# Selecting from crystals that contain oxygen by elastic constant C33

Which of 11 crystals that contain oxygen has an elastic constant C33 of 146 GPa, within 20 GPa? To answer this, we calculate the elastic constant C33 with SevenNet-0 in SevenNet 0.13.0, one candidate at a time. We begin with what is already known. Earlier calculations provide the volume per atom for every candidate, and these values are collected here.

| candidate | structure | volume per atom (Å³) |
|---|---|---|
| Zr2HfNbO8 | P-4m2 | 11.4 |
| ZnCu2SiO4 | P-3m1 | 10.9 |
| GaBiO4 | P3_121 | 16.1 |
| In2TeO | R-3m | 21.5 |
| Ba3Sc2HfO9 | P-3m1 | 15.0 |
| CuSbSO | R3m | 18.6 |
| AlInCu2O4 | R-3m | 12.2 |
| LaCe2O3 | P-3m1 | 16.1 |
| LuYO2F2 | R3m | 13.0 |
| CaMoSnO6 | P312 | 13.8 |
| Zn3SnO4 | P3m1 | 13.9 |

Among crystals that contain oxygen, earlier results show a general pattern: where the volume per atom is larger, the elastic constant C33 is mostly lower. This helps guide the search. The search starts with GaBiO4, which gives 51 GPa. As the value falls short of the target, a crystal with a smaller volume per atom is chosen next. This is Zn3SnO4, at 13.9 Å³, and the result is 156 GPa. So the answer is Zn3SnO4, with a value of 156 GPa. The search needed two runs.